### A search for density of states near the Fermi level among crystals that contain molybdenum

Here we search 11 crystals that contain molybdenum for a density of states near the Fermi level of 0.39 states/eV per atom, to within 0.01 states/eV per atom. Each candidate is calculated in turn with optB88-vdW, using VASP 6.6.1. For the record, PBE+D3(BJ) was used to relax the crystal structures before these values were calculated.

Each candidate's mean atomic mass is already available. Here they are.

```
candidate,structure,mean atomic mass (u)
TaMoS4,P-6m2,68
ReMoSe4,P-6m2,100
ReMoSe2S2,P-6m2,84
NbMoSe2S2,P3m1,68
TaMoTeS3,P3m1,83
VMoS4,P-6m2,46
VMoSeS3,P3m1,54
ReMoSe2S2,P3m1,84
TaMoSe2S2,P3m1,83
NbMoSe3S,P3m1,76
MoSnS4,Cm,57
```

Earlier results for crystals that contain molybdenum show that those with a higher mean atomic mass mostly have a higher density of states near the Fermi level, which helps guide the choice.

The first candidate is NbMoSe3S, with a density of states near the Fermi level of 0.50 states/eV per atom. Above target. Next is MoSnS4, chosen for its lower mean atomic mass (57 u), and it gives 0.34 states/eV per atom. The result is below the target. Moving to a higher mean atomic mass, we try TaMoS4 (68 u), which gives 0.40 states/eV per atom. This crystal meets the target, so the search is done.